Searching crystals of three elements for a target electronic permittivity

This search asks which of 8 crystals of three elements reaches an electronic permittivity of 2.98, within 0.20. The electronic permittivity is computed for a single candidate at each step, with PBE+D4 in VASP. We took structures that had already been relaxed with PBE. Earlier work has given us the band gap for all candidates, shown in the following table.

\begin{tabular}{lr}
\hline
candidate & band gap (eV) \\
\hline
BaClF (P4/nmm) & 5.449 \\
AsH4F (P6\_3mc) & 4.936 \\
Be4Se3S (P-43m) & 2.594 \\
CaMgH4 (P2\_1/m) & 2.354 \\
SrClF (P4/nmm) & 5.949 \\
Be4SeS3 (P-43m) & 2.662 \\
Be2SeS (P-4m2) & 2.518 \\
H4NF (P6\_3mc) & 5.944 \\
\hline
\end{tabular}

Among crystals of three elements, a larger band gap has mostly gone with a lower electronic permittivity in earlier results, which helps us decide what to try.

1. For Be4SeS3, the first candidate, we obtain 5.46.
2. That is too high, so the next candidate should have a larger band gap: BaClF, with 5.449 eV. It gives 2.92.

With this result within the tolerance, we have found our crystal after two runs in total.